Matching a target minimum direct gap within a set of crystals of space group C2 that contain oxygen

The question is which of 8 crystals of space group C2 that contain oxygen has a minimum direct gap of 4.82 eV, within 0.08 eV. The minimum direct gap is calculated for one candidate at a time with PBE in GPAW 26.7.0. The atomic positions and cell shapes were taken from a prior r2SCAN relaxation.

The table below lists the mean atomic mass of each candidate, which is known in advance.

```
candidate	mean atomic mass (u)
Si2GeSnO8	31.29
Pb3As2O8	69.19
Ta2Pb3O8	85.50
Nb2Pb3O8	71.95
ZrSnO4	45.66
LuYSi2O7	39.28
Si3GeO8	23.74
V2Pb3O8	65.50
```

Earlier results for crystals of space group C2 that contain oxygen suggest that a higher mean atomic mass usually goes with a smaller minimum direct gap, and we use that to guide the choice.

1. I started with Ta2Pb3O8, whose minimum direct gap comes out as 3.21 eV.
2. That falls short, so the next candidate is LuYSi2O7, with a lower mean atomic mass of 39.28 u. Its result is 4.86 eV.

So this is the one, and the search ends after two runs.